The question addressed here was at which pressure the minimum direct gap of YNiBi (half-Heusler) would equal 0.97 eV to within 0.02 eV. It was answered with r2SCAN calculations in GPAW 26.7.0. The grid of settings comprised 0, 2, 4 and 8 GPa only.

A first calculation was made at 2 GPa and gave 1.08 eV. As the first result lay above the target and its dependence on the setting was not yet known, the next run was made at 4 GPa. This gave 1.19 eV. A straight line through the last two runs reached the target at about 0.0 GPa. The nearest available setting was 0 GPa, which gave 0.96 eV. This agreed with the target of 0.97 eV within the tolerance, and no more runs were needed after three runs.